### Finding the biaxial strain in its plane that gives Sb2TeSe2 (single layer) a chosen film height

The question here is at which biaxial strain in its plane the film height of Sb2TeSe2 (single layer) reaches 6.990 Å, within 0.020 Å. We answer it with MACE-MPA-0 calculations in MACE. Keep in mind that runs are possible only at -1.5, 0, +1.5 and +3 %, and at no other setting.

We begin at 0 %, which gives 6.864 Å. That falls short of the target. Since one run can't show the direction, we also try +3 %, which gives 6.586 Å. A straight line through the last two runs reaches the target at about -1.4 %. The nearest setting we can use is -1.5 %, and it gives 6.995 Å. That is within the tolerance, and the search stops after three runs.

For reference, the table collects all of those runs in sequence.

| strain (%) | height (Å) |
|---|---|
| 0 | 6.864 |
| 3 | 6.586 |
| -1.5 | 6.995 |